**The volume per atom of crystals that contain hafnium and the search for a given value**

Using PBEsol+D4 in VASP 6.6.1, I calculated the volume per atom for one candidate at a time, to find which of 9 crystals that contain hafnium reaches 18.05 Å³ within 0.30 Å³.

The known values of mean atomic mass for the candidates are these:

| candidate | mean atomic mass (u) |
|---|---|
| HfRu3 (Cu3Au type) | 120 |
| HfO2 (fluorite) | 70 |
| Hf2Si (I4/mcm) | 128 |
| HfO2 (P2_1/c) | 70 |
| HfO2 (Pca2_1) | 70 |
| HfO2 (rutile) | 70 |
| HfB2 (P6/mmm) | 67 |
| Hf2S (P6_3/mmc) | 130 |
| HfB (rock salt) | 95 |

In earlier results for crystals that contain hafnium, the mean atomic masses and volumes per atom mostly rise together, a higher mean atomic mass going with a larger volume per atom. I used this when choosing among the candidates.

The first candidate was HfB2, for which the volume per atom came out as 9.60 Å³.

Since this falls short of the target, I turned to a crystal with a higher mean atomic mass, namely Hf2S (130 u), and obtained 18.62 Å³.

A straight line through the last two results puts the target at a mean atomic mass of about 126 u. Of the candidates left, Hf2Si comes nearest, at 128 u, and it gave 17.97 Å³.

This crystal is therefore the one sought, found after three runs.